Target: a mean nearest-neighbour distance of 2.5797 Å for FePd (R-3m), within 0.0040 Å. Calculations with MEAM in LAMMPS search over biaxial strain in the (0001) plane. Available settings for runs: -3, -2, -1 and 0 %, and none in between.

At 0 %, the result is 2.6608 Å.

Because stretching a crystal usually moves its atoms apart, a value that is too high points to −2 %. That setting gives 2.6075 Å.

On a straight line through the last two points, the target lies at about −3.0 %. A run at the nearest setting, −3 %, gives 2.5809 Å.

The result lies within tolerance, and the search is complete after three runs.